## Finding the biaxial strain in the (010) plane at which MgTa2SnO8 (Amm2) reaches a target in-plane stress

Calculations with PET-OMat-S in UPET 0.3.1 were used to determine the biaxial strain in the (010) plane at which MgTa2SnO8 (Amm2) attains an in-plane stress of -0.6 GPa, within 0.1 GPa. Within this study, runs can be made at -1, -0.5, +0.5 and +1 % and at no other setting.

The first run, at +0.5 %, gives 0.7 GPa. At this stage the result was too high. It is known that more stretching needs more tensile stress, so -1 % was chosen next, giving -1.4 GPa. From a straight line through the two most recent points, the target lies at roughly -0.43 %. At -0.5 %, the closest setting available, we obtain -0.6 GPa. The result agrees with the target of -0.6 GPa within the tolerance, so the search stopped here.